Calculations with HSE06@PBE in GPAW 26.7.0 were run for GaSbBr6 (single layer) to find the biaxial strain in its plane giving an electron affinity of 4.32 eV, within 0.01 eV. Structural relaxation had been carried out earlier with PBE, and the relaxed structures were used as given. Calculations were possible only at 0, +1.5, +3 and +6 %, so the search was restricted to these settings.

The first run, at 0 %, gave 4.25 eV. The opening run sat at one end of the range of settings, and its result was too low. That left settings on one side only, and the run at +1.5 % that followed gave 4.27 eV.

A straight line through the last two runs reached the target at about +5.3 %. The nearest available setting was +6 %, which gave 4.47 eV. From the last two runs, a linear estimate placed the target near +2.6 %. We used the closest available setting, +3 %, and obtained 4.33 eV. This was within the tolerance, and the search ended there.

All runs made so far are collected in the following table in the order they were carried out.

```
strain (%)  electron affinity (eV)
0                             4.25
1.5                           4.27
6                             4.47
3                             4.33
```